For GaN (wurtzite), we search for the biaxial strain in the (0001) plane that gives a strain normal to the plane of 0.48 % within 0.05 %. The calculations use PBEsol in VASP 6.6.1. The available settings are -1, -0.5, +0.5 and +1 %, and no others.

Our first run uses −0.5 % and returns 0.24 %. The value so far is too low. Since a crystal that is stretched in a plane usually gets thinner across it, the next run moves to −1 %, which gives 0.48 %. The value falls within the tolerance, and the search concludes here.